We searched for the biaxial strain in the (0001) plane at which the strain normal to the plane of Ga3InSb4 (P3m1) equals 1.5 % to within 0.1 %. All runs used PBEsol as implemented in ABINIT 10.8.3. No setting other than -3, -1.5, +1.5 and +3 % is accessible to the calculations.

The first run, at +1.5 %, gave −0.7 %.

So far the result is too low. It is known that a crystal that is stretched in a plane usually gets thinner across it. The search therefore moves to −1.5 %. There the value is 0.7 %.

The last two runs define a straight line that meets the target at roughly −3.2 %. The nearest setting we could use was −3 %, and it gave 1.5 %.

This meets the tolerance. In total, the search required three runs.